# Screening barium-doped crystals that contain oxygen by their change in volume per atom

This search asks which of 10 barium-doped crystals that contain oxygen reaches a change in volume per atom of 1.923 %, within 0.100 %. We use PET-OMat-S+D3(BJ) in UPET 0.3.1 and calculate one candidate at a time.

Before starting, it helps to look at the distance to the site's neighbours of the candidates, which earlier calculations have already provided.

```json
[
  {"candidate": "KLiTaNbO6", "crystal structure": "R3", "defect": "Ba-doped, cell of 40 atoms", "mean distance to neighbours (Å)": 2.836},
  {"candidate": "Y2TaNbO8", "crystal structure": "C2", "defect": "Ba-doped, cell of 24 atoms", "mean distance to neighbours (Å)": 2.609},
  {"candidate": "SrBe3O4", "crystal structure": "P-62c", "defect": "Ba-doped, cell of 48 atoms", "mean distance to neighbours (Å)": 2.910},
  {"candidate": "Sr2NiTeO6", "crystal structure": "I4/m", "defect": "Ba-doped, cell of 30 atoms", "mean distance to neighbours (Å)": 2.767},
  {"candidate": "K2CaC2O6", "crystal structure": "R-3m", "defect": "Ba-doped, cell of 44 atoms", "mean distance to neighbours (Å)": 2.821},
  {"candidate": "PbTiO3", "crystal structure": "P4mm", "defect": "Ba-doped, cell of 30 atoms", "mean distance to neighbours (Å)": 2.779},
  {"candidate": "Sr2ZrSnO6", "crystal structure": "I4/m", "defect": "Ba-doped, cell of 30 atoms", "mean distance to neighbours (Å)": 2.813},
  {"candidate": "LaNbO4", "crystal structure": "I4_1/a", "defect": "Ba-doped, cell of 24 atoms", "mean distance to neighbours (Å)": 2.672},
  {"candidate": "K3GaO3", "crystal structure": "C2/m", "defect": "Ba-doped, cell of 28 atoms", "mean distance to neighbours (Å)": 2.750},
  {"candidate": "LuYO3", "crystal structure": "P3m1", "defect": "Ba-doped, +1% biaxial strain in the (0001) plane, cell of 30 atoms", "mean distance to neighbours (Å)": 2.527}
]
```

A useful guide here comes from earlier results for barium-doped crystals that contain oxygen. In these, a larger distance to the site's neighbours is mostly found together with a smaller change in volume per atom, and we chose candidates accordingly. The first candidate is Ba-doped LaNbO4, and its change in volume per atom comes out as 3.474 %. This is too high, so we next take a crystal with a larger distance to the site's neighbours: Ba-doped K3GaO3, whose distance to the site's neighbours is 2.750 Å. It gives 2.093 %. Drawing a straight line through the last two results, we expect the target near a distance to the site's neighbours of 2.760 Å. The closest remaining candidate is Ba-doped Sr2NiTeO6 (2.767 Å), which yields 1.500 %. In all, three runs were made. Read together with the rule behind the search, their results put the distance to the site's neighbours of the wanted crystal between 2.750 Å and 2.767 Å. No remaining candidate has a distance to the site's neighbours in that range, so the search ends without a result. The closest was Ba-doped K3GaO3, at 2.093 %.